Sought here is the strain along [0001] under uniaxial stress that gives LaAlO3 (R-3c) a maximum zone-centre phonon frequency without LO shift of 746 cm⁻¹ within 1 cm⁻¹. The values come from PBEsol in VASP. At settings other than 0, +1, +2 and +3 %, no runs can be done.

With 0 % as the starting point, the value is 755 cm⁻¹. Too high: that was the outcome of the first run, made at the end of the available range. With the search now confined to one side, +2 % is tried next and gives 744 cm⁻¹. Since 0 % and +2 % bracket the target, +1 % is tried next and yields 749 cm⁻¹. Closest to the target of 746 cm⁻¹ is +2 %, at 744 cm⁻¹, but it still lies outside the tolerance, as does the other neighbouring setting. The two settings, +1 % and +2 %, bracket the target. A straight line between their results meets it at about +1.6 %.

Below, the runs appear in the sequence in which they were carried out.

| strain (%) | max. phonon at Γ, no LO shift (cm⁻¹) |
|---|---|
| 0 | 755 |
| 2 | 744 |
| 1 | 749 |